Here I look among 9 crystals that contain nitrogen for one with an effective hole mass of 0.73 mₑ within 0.01 mₑ, calculating each candidate in turn with HSE06 in VASP. The geometries come from a prior relaxation with r2SCAN. I start from the minimum direct gaps found in earlier calculations, listed here for each candidate.

```
candidate,minimum direct gap (eV)
Si2GeSn3N8 (Cm),2.402
B2PN (Pmc2_1),1.885
Mg2TaN3 (C2/m),2.515
Al2PN (Pmc2_1),1.557
YSc2In2N5 (R3m),2.836
ScIn2N3 (Immm),2.379
ScGa5N6 (P3m1),3.306
ScIn5N6 (P3m1),1.217
Y2ScN3 (Immm),1.570
```

Earlier results for crystals that contain nitrogen show that those with a larger minimum direct gap mostly have a larger effective hole mass. I use this to choose the next candidate. I start with Al2PN, whose effective hole mass comes out as 0.44 mₑ. Since that falls short, I pick YSc2In2N5, with the larger minimum direct gap of 2.836 eV. Its result is 0.41 mₑ. The value for YSc2In2N5 moved the wrong way. The minimum direct gap is clearly not the only thing that counts, and I continue. Since that falls short, I pick ScGa5N6, with the larger minimum direct gap of 3.306 eV. Its result is 0.73 mₑ. This crystal is the answer, and I need no further candidates.